The question is which of 10 crystals of two elements has a Young's modulus of 253.7 GPa, within 10.0 GPa. The Young's modulus is calculated for one candidate at a time with LDA in the unnamed code. The formation energy of every candidate is known from earlier calculations. It is listed below.

```
candidate   structure  formation energy (eV/atom)
NbPt3      Cu3Au type                      −0.546
Al3Cd           P-6m2                       0.057
AuPt        CsCl type                       0.124
TiO2             C2/m                      −3.402
Si3Ge            P2/m                       0.008
TlAg           P4/mmm                       0.163
TaPt3      Cu3Au type                      −0.563
Si7Ge3             Cm                       0.006
TaN           WC type                      −1.542
WGe2           I4/mmm                      −0.033
```

This search draws on earlier results for crystals of two elements. In those, the Young's modulus was mostly lower when the formation energy was higher. The next candidate is chosen accordingly.

1. For TaN, the first candidate, the Young's modulus is 648.3 GPa.
2. This is above the target. The next candidate should have a higher formation energy. The choice is TlAg (0.163 eV/atom), which gives 12.2 GPa.
3. The last two results, joined by a straight line, suggest a formation energy of about −0.484 eV/atom. Among those left, NbPt3 (−0.546 eV/atom) is closest, and it gives 256.0 GPa.

This crystal is the one that was looked for.